Target mean nearest-neighbour distance among crystals that contain gold

A mean nearest-neighbour distance of 2.837 Å, within 0.020 Å, is looked for among 12 crystals that contain gold. Candidates are calculated singly with PBEsol in CP2K. Already available for all candidates is the mean atomic mass, as listed below.

| candidate | structure | mean atomic mass (u) |
|---|---|---|
| Au3PdSn4 | P2/m | 146.52 |
| Au2Pb | cubic Laves | 200.38 |
| InAu | P4/mmm | 155.89 |
| AuSbS2 | P3m1 | 95.71 |
| AuSn | Cmmm | 157.84 |
| Cu4AuSn | C2 | 94.98 |
| ZnAu | CsCl type | 131.18 |
| YAu2 | I4/mmm | 160.95 |
| AuPd5Sn6 | P-3m1 | 120.11 |
| InAu3 | Pmm2 | 176.43 |
| ScAu | CsCl type | 120.96 |
| Ag3Au2Pt | C2 | 152.10 |

The candidates were chosen with the help of a trend seen in earlier results for crystals that contain gold: where the mean atomic mass is higher, the mean nearest-neighbour distance is mostly larger as well.

1. The first candidate is InAu, for which 2.974 Å is obtained.
2. Since the value is too high, a lower mean atomic mass is looked for. ZnAu (131.18 u) is chosen and gives 2.710 Å.
3. Following a straight line through the last two results, a mean atomic mass of about 143.07 u should fit. Au3PdSn4, with 146.52 u, is the nearest remaining and gives 2.798 Å.
4. The linear estimate from the last two results is a mean atomic mass of about 153.32 u. The remaining candidate nearest to that is Ag3Au2Pt, at 152.10 u, and it gave 2.834 Å.

The target of 2.837 Å is met within the tolerance, so this crystal is the one that was looked for.